# Selection by in-plane Young's modulus among single layers

Among 9 single layers, a crystal with an in-plane Young's modulus of 53 N/m is sought, within a tolerance of 2 N/m. Each candidate is calculated in turn, with SevenNet-0 in SevenNet 0.13.0. Earlier calculations provide the mean nearest-neighbour distance for every candidate, as given in the following table.

```
candidate   mean nearest-neighbour distance (Å)
InBiS3                                   2.6688
ScCl3                                    2.5081
Al6TeSe3S2                               2.4307
Bi2S3                                    2.7997
NbTe2                                    2.8108
NbS2                                     2.4935
NbSe2                                    2.6253
SnSe                                     2.7354
NbO2                                     2.1035
```

Previous results for single layers point to an opposing tendency, namely that a larger mean nearest-neighbour distance mostly accompanies a lower in-plane Young's modulus. This informs the choice.

First, SnSe was calculated, giving 33 N/m.

The result falls short of the target. The next candidate is therefore NbSe2, whose mean nearest-neighbour distance is smaller at 2.6253 Å. Its result was 54 N/m.

The result matches the target of 53 N/m, so this is the crystal that was looked for. The search took two runs.